### Minimum direct gap among crystals that contain sulfur

In this part we want to find which of 14 crystals that contain sulfur has a minimum direct gap of 0.48 eV, within 0.06 eV. The minimum direct gap is calculated for one candidate at a time with r2SCAN+D4 in the unnamed plane-wave code. We did not relax the structures in this step. They had already been relaxed with PBE+D3(BJ). For every candidate the mean atomic mass is already known, and we list it here.

| candidate | structure | mean atomic mass (u) |
|---|---|---|
| AsPS3 | P2_1/c | 40.4 |
| Sb4Te2SeS3 | Pm | 91.7 |
| GaInSeS | P-6m2 | 73.9 |
| In6Se5S | Cm | 93.0 |
| Ga8Se7S | Cm | 71.4 |
| Bi4Te3S3 | C2/m | 131.5 |
| GaTlSeS | P-6m2 | 96.3 |
| Ga6Se5S | Cm | 70.4 |
| CdS5 | Pmn2_1 | 45.5 |
| Sb2S3 | C2/m | 67.9 |
| Al6Se5S | Cm | 49.1 |
| BiSb3Te3S3 | R3m | 105.3 |
| Al8Se7S | Cm | 50.0 |
| In8Se7S | Cm | 94.0 |

To pick candidates, we used a trend from earlier results for crystals that contain sulfur. There, a higher mean atomic mass mostly comes with a smaller minimum direct gap.

1. The first candidate is Ga6Se5S, and its minimum direct gap comes out as 1.41 eV.
2. This is higher than we want, so we went to BiSb3Te3S3, whose mean atomic mass of 105.3 u is higher. We get 0.47 eV.

This meets the target: BiSb3Te3S3 gives 0.47 eV, which is close enough to 0.48 eV. We needed two runs in total.